Using MACE-MPA-0 in MACE, the share of Si replaced by Ge is varied until the lattice parameter a of Si4SnC5 (I-4m2) lies within 0.0050 Å of 3.2964 Å. Only the settings 0, 25, 62.5, 87.5 and 100 % were available for the runs.

Starting at 25 %, the calculation gives 3.2106 Å.

Since the value is below the target and a single run gives no direction, a second run follows at 87.5 %, giving 3.2955 Å.

With this value inside the tolerance, the search stops after two runs.